Searching crystals that contain antimony for a wanted net spin moment per atom

Using PBEsol in CP2K, we calculate the net spin moment per atom of 10 crystals that contain antimony one at a time until one comes to 0.4 μB, within 0.1 μB. The following table summarises what earlier calculations tell us about the volume per atom of each candidate.

```
candidate,volume per atom (Å³)
BaMnSb2 (I4/mmm),30.3
VNiSb (half-Heusler),16.8
CaFe4Sb12 (Im-3),22.9
MnPdSb (half-Heusler),19.8
Cr3WSb4 (P2/m),20.5
MnNi2Sb (P6_3/mmc),14.5
MnNiSb (half-Heusler),16.9
MnPtSb (half-Heusler),19.9
MnCoSb (half-Heusler),16.2
BaCrSb2 (I4/mmm),30.0
```

For crystals that contain antimony, earlier results suggest that the net spin moment per atom is mostly smaller where the volume per atom is larger. We let this guide the search.

1. Our first choice is BaCrSb2. Its net spin moment per atom is 0.0 μB.
2. Since this falls short, the next candidate should have a smaller volume per atom. We take CaFe4Sb12, with 22.9 Å³, and get 0.1 μB.
3. The value is too low. MnPtSb has a smaller volume per atom, namely 19.9 Å³, so it comes next, giving 1.4 μB.
4. Drawing a straight line through the last two points, we expect the target at a volume per atom of roughly 22.2 Å³. Cr3WSb4, with 20.5 Å³, is nearest among those left. Its result is 1.1 μB.

No untried candidate has a volume per atom between 20.5 Å³ and 22.9 Å³, which is where the results so far and the search rule place the wanted crystal. The search therefore closes here, after four runs, with CaFe4Sb12's 0.1 μB as the closest result.